### Finding the pressure that gives RuMoTe2Se2 (P2/m) the mean nearest-neighbour distance we want

For RuMoTe2Se2 (P2/m), we look for the pressure that brings the mean nearest-neighbour distance to 2.563 Å, within 0.001 Å. Each run uses PBE in VASP 6.6.1. The runs are limited to 0, 1, 2 and 4 GPa, and nothing in between.

The first run, at 0 GPa, gives 2.570 Å. Right now we are too high. Here the physics helps: pressure usually brings the atoms closer together. That points us to 2 GPa, which gives 2.557 Å. A straight line through our last two results says about 1.1 GPa. We pick 1 GPa, the setting nearest to it, and get 2.563 Å. We are within the tolerance now, so we can stop. In total it takes three runs.

Let's put every run in one table, in the order we made them.

```
pressure (GPa)  mean nearest-neighbour distance (Å)
0                                             2.570
2                                             2.557
1                                             2.563
```